The aim here is a band gap of 1.122 eV for Cs2TiAg2Te4 (P4_2/mcm), to within 0.007 eV, by adjusting the share of Cs replaced by K. Each trial is a calculation with r2SCAN in GPAW 26.7.0. The calculations can only be carried out at a fixed set of settings, namely 0, 25, 50, 75 and 100 %.

The search opens at 0 %, with a result of 1.167 eV. The first run already used a setting at one end of the available range, and its result came out too high. That leaves only settings on one side to try, so the next run uses 25 %. It gives 1.143 eV. Following a straight line through the latest two runs leads to roughly 47 %. At 50 %, the closest setting, the value is 1.121 eV. With this, the target of 1.122 eV is met within the tolerance, and no further runs are needed.